HfO2 (P2_1/c): biaxial strain in the (001) plane required for a given density

The question was at which biaxial strain in the (001) plane the density of HfO2 (P2_1/c) would be 10.13 g/cm³, with a tolerance of 0.03 g/cm³. It was answered by runs with PBEsol in VASP. The runs were restricted to the following settings: -2.4, -1.2, 0, +1.2 and +2.4 %.

The run at -2.4 % came first and gave 10.58 g/cm³. The result up to this point was too high. Because stretching a crystal usually lowers its density, the setting was changed to 0 %. This gave 10.33 g/cm³. A linear estimate from the last two runs gave about +1.9 %, and the calculation was therefore made at +2.4 %, the nearest setting, yielding 10.05 g/cm³. From the last two runs, a linear estimate placed the target at roughly +1.7 %. The nearest setting available was +1.2 %, which gave 10.19 g/cm³. +1.2 % and +2.4 % were neighbouring settings, and the target of 10.13 g/cm³ lay between their results, but neither result was within the tolerance. The closer one came from +1.2 %, with 10.19 g/cm³. A straight line between the two results reached 10.13 g/cm³ at about +1.7 %.